### Selection of a crystal with a given defect formation energy from hydrogen vacancies in crystals that contain hydrogen

It is to be determined which of 12 hydrogen vacancies in crystals that contain hydrogen reaches a defect formation energy of 0.60 eV, with a tolerance of 0.07 eV. The calculations are run one candidate at a time in the unnamed plane-wave code, with r2SCAN. For reference, outward shift of the neighbours is listed below for all candidates, taken from calculations made earlier.

| candidate | crystal structure | defect | mean outward shift of neighbours (Å) |
|---|---|---|---|
| AcH2 | fluorite | H vacancy, cell of 47 atoms | 0.03 |
| CsSrGa4H4 | P2/m | H vacancy (site 2 of 2), cell of 39 atoms | 0.11 |
| LiH | rock salt | H vacancy, cell of 53 atoms | 0.05 |
| ThCu2H2 | P6/mmm | H vacancy, cell of 29 atoms | 0.07 |
| MnHO2 | P2_1/c | H vacancy, cell of 31 atoms | 0.19 |
| Cu2H | R-3m | H vacancy, cell of 35 atoms | −0.04 |
| LaH2 | fluorite | H vacancy, cell of 47 atoms | 0.06 |
| CsCaH3 | R-3m | H vacancy, −1% biaxial strain in the (111) plane, cell of 44 atoms | 0.01 |
| HfH2 | I4/mmm | H vacancy, cell of 23 atoms | −0.03 |
| HC2N3 | Cmc2_1 | H vacancy, cell of 47 atoms | 0.07 |
| LiHO | – | H vacancy, sheet, cell of 23 atoms | 0.14 |
| Th2AlH4 | I4/mcm | H vacancy, cell of 41 atoms | −0.17 |

The candidates were chosen with the help of a trend seen in earlier results for hydrogen vacancies in crystals that contain hydrogen: where the outward shift of the neighbours is larger, the defect formation energy is mostly higher as well. The H vacancy in Cu2H is calculated first, and its defect formation energy comes out as −0.25 eV. The value lies below the target, and a candidate with a larger outward shift of the neighbours is taken: the H vacancy in LiH (0.05 Å), which gives 0.58 eV. This crystal matches the target of 0.60 eV within the tolerance and is taken as the result of the search.